This section describes a search among 13 crystals of space group Cm for a mean nearest-neighbour distance of 2.6698 Å, with a tolerance of 0.0300 Å. Calculations are performed with r2SCAN in the unnamed plane-wave code, one candidate at a time.

Known values of the mean atomic mass for the candidates are collected in the table below.

```
candidate,mean atomic mass (u)
Mg3Al2SnO8,27
Si3Ge4Sn,62
Zn2InAgSe4,84
Hf2WMoO10,57
TiNbSiGe,60
Sc2GaIn2N5,46
LaScTa2S8,67
Cd3HgTe2SeS,113
HfSnS4,71
Sc2AlGaO6,28
Ti4SN4O,30
Al4SbP3,40
Mg4Zn2Te3S3,59
```

Earlier results for crystals of space group Cm show that those with a higher mean atomic mass mostly have a larger mean nearest-neighbour distance. This is used to guide the choice of candidates.

1. For Zn2InAgSe4, the first candidate, the calculated mean nearest-neighbour distance is 2.4839 Å.
2. This result is below the target, so a crystal with a higher mean atomic mass is taken next: Cd3HgTe2SeS, whose mean atomic mass is 113 u. It gives 2.6525 Å.

With this result inside the tolerance, the crystal is identified as the one sought, after two runs.